At which thickness of a film with (010) faces does the ionisation energy of Ge2TeSe (Cm) reach 5.22 eV, within 0.01 eV? Calculations with r2SCAN in VASP answer this. We are restricted to the settings 6.1, 8.1, 10.1 and 12.1 Å, since these are the only ones for which calculations can be run.

At 10.1 Å, the starting point, the result is 5.05 eV. That lies below the target, but from one point we cannot yet tell the direction. A second run at 12.1 Å gives 5.00 eV.

The step was in the wrong direction. A run on the other side, at 8.1 Å, gives 5.08 eV. The direction was right but the distance too small. The next run, at 6.1 Å, gives 5.22 eV. That is within the tolerance, and the search stops here.